### Adjusting the biaxial strain in the (0001) plane until SiP2O7 (P6_3/m) has the required band gap

The question is which biaxial strain in the (0001) plane gives SiP2O7 (P6_3/m) a band gap of 6.04 eV, to within 0.02 eV. I answered it with revTPSS calculations in VASP. Runs are only available at -2, -1, 0, +1 and +2 %.

I started at 0 % and got 6.22 eV.

Too high. With one point the direction is unclear, so a second run at −2 % gives 6.36 eV.

Drawing a straight line through the last two results gives about +2.6 %. At +2 %, the closest setting, the result is 6.04 eV.

That is close enough, so the search stops after three runs.